The aim was to find the biaxial strain in the (001) plane for which the mean nearest-neighbour distance of Ca2VN3 (C2/c) equals 1.998 Å within 0.001 Å. All runs used PBEsol in VASP. Calculations are available only at the following settings: 0, +0.75, +1.5 and +2.25 %.

The search started at +1.5 % with a result of 1.994 Å. It is known that stretching a crystal usually moves its atoms apart. As the value so far was too low, the search moved to +2.25 %, where the result was 1.998 Å. With the target of 1.998 Å reproduced within the tolerance, the search is complete.